Looking for the biaxial strain in the (001) plane that gives PbSe (rock salt) the wanted in-plane stress

We want the in-plane stress of PbSe (rock salt) at -1.20 GPa, within 0.20 GPa, and need the biaxial strain in the (001) plane that gets us there. Method: PW91, program: VASP. The available settings are limited to -1.6, -0.8, +0.8 and +1.6 %, and the answer must be sought among these.

Run 1 at +1.6 % gives 1.88 GPa. With the value too high and knowing that more stretching needs more tensile stress, we step over to +0.8 %. That run gives 0.99 GPa. The linear estimate says about -1.17 %. We ran the nearest available setting, -0.8 %, and got -1.11 GPa. That matches -1.20 GPa within the tolerance. Search finished.